## A target band gap among crystals of space group P3m1 that contain phosphorus

Among 11 crystals of space group P3m1 that contain phosphorus, we look for one with a band gap of 1.9 eV within 0.1 eV, calculating the band gap with SCAN in GPAW 26.7.0 for one candidate at a time. A relaxation with PBE provides the crystal structures used here. The table below lists the known mean atomic mass of every candidate.

\begin{tabular}{lr}
\hline
candidate & mean atomic mass (u) \\
\hline
GaAlP2 & 39.66 \\
Al2GaP3 & 36.10 \\
Ga3As2P & 65.00 \\
In3SbAsP & 95.35 \\
Ga3SbAsP & 72.80 \\
Al3SbAsP & 51.43 \\
AlIn5P6 & 65.58 \\
Ga4In4As5P3 & 75.36 \\
CdHgPCl & 94.86 \\
Al4Ga2Sb4AsP & 70.03 \\
Al2GaSb2P & 66.36 \\
\hline
\end{tabular}

The choice follows a trend from earlier results for crystals of space group P3m1 that contain phosphorus: where the mean atomic mass is higher, the band gap is mostly smaller.

The search starts at Al4Ga2Sb4AsP, whose band gap is 0.3 eV.

The value falls short of the target, so we move to Al2GaP3, whose mean atomic mass of 36.10 u is lower. It gives 1.9 eV.

This crystal is the one the search looks for, so it ends here.